We look for the pressure that gives HgS (zinc blende) a mean nearest-neighbour distance of 2.5201 Å, to within 0.0020 Å. Each run is a Stillinger-Weber calculation in LAMMPS 22 Jul 2025. We may pick from 0, 1, 2 and 3 GPa. No other setting can be run.

At 2 GPa, the first run gives 2.5131 Å. We know that pressure usually brings the atoms closer together. The current value is too low. This points to 0 GPa as the next setting. The result is 2.5366 Å. By a straight line through the last two points, the target lies at about 1.4 GPa. The run at 1 GPa, the nearest setting, gives 2.5246 Å. So no available setting works. The neighbours 1 GPa and 2 GPa bracket 2.5201 Å, but both results fall outside the tolerance. 1 GPa is closest, with 2.5246 Å. A straight line through the two results meets the target at roughly 1.4 GPa.